**Looking for the thickness of a film with (110) faces that gives ZnTe (zinc blende) the wanted band gap**

Goal for ZnTe (zinc blende): find the thickness of a film with (110) faces at which its band gap reaches 1.673 eV, within 0.040 eV. We calculate this with PBE+D3 in VASP. The structures used here were relaxed with r2SCAN first. The available settings are limited to 4.4, 8.7, 13.1 and 17.5 Å, and the answer must be sought among these.

Starting point 8.7 Å, result 1.834 eV. Too high so far. To see which direction helps, a second run at 17.5 Å: 1.542 eV. Since 8.7 Å and 17.5 Å bracket the target, 13.1 Å is next. Result: 1.647 eV. Close enough to 1.673 eV, so we're done.